Selecting from crystals that contain gallium by effective electron mass

Here we search 13 crystals that contain gallium for an effective electron mass of 0.139 mₑ within 0.020 mₑ. We run r2SCAN+D3(BJ) calculations in the unnamed plane-wave code, one candidate after the other.

Before starting, it helps to look at what is already known. The band gap of each candidate has been calculated before and is given below.

| candidate | band gap (eV) |
|---|---|
| Ga2Se2S3 (C2/m) | 1.356 |
| Ga4TeSe2S (P3m1) | 1.107 |
| Ga4Te3Se (P-6m2) | 0.361 |
| ZnGa2SiO6 (I4/m) | 1.451 |
| AlGaAg2O4 (P-3m1) | 1.336 |
| GaInS2 (P6_3mc) | 1.502 |
| Sc3ZnGaCdO8 (R3m) | 3.327 |
| Al2GaTl3TeSe5 (Cm) | 0.999 |
| LiGa2AgSe4 (I-4) | 1.860 |
| GaIn3S4 (Pm) | 1.311 |
| ScGaIn2O6 (R3) | 3.131 |
| YScGaN3 (P3m1) | 1.165 |
| GaPSe2S2 (C2) | 2.035 |

We can use what is known about crystals that contain gallium. In earlier results, those with a larger band gap mostly had a larger effective electron mass, and we choose the next candidate accordingly. We begin with GaIn3S4, which gives 0.204 mₑ. Too high. We therefore choose Al2GaTl3TeSe5, with a smaller band gap of 0.999 eV, and obtain 0.139 mₑ. This crystal meets the target of 0.139 mₑ within the tolerance, so it is the one we were looking for. The search took two runs.